Goal: the share of Ca replaced by Mg at which CaF2 (fluorite) has a mean nearest-neighbour distance of 2.352 Å, within 0.010 Å. Calculations with PBEsol in Quantum ESPRESSO 7.5. The settings are limited to 0, 25, 50, 75 and 100 %.

Run 1, at 100 %, gives 2.138 Å. Too low at the first run, which used the outermost setting. The next run therefore uses 50 % and gives 2.216 Å. Moving further the same way, to 0 %: 2.347 Å. The target of 2.352 Å is met within tolerance, so the search stops here.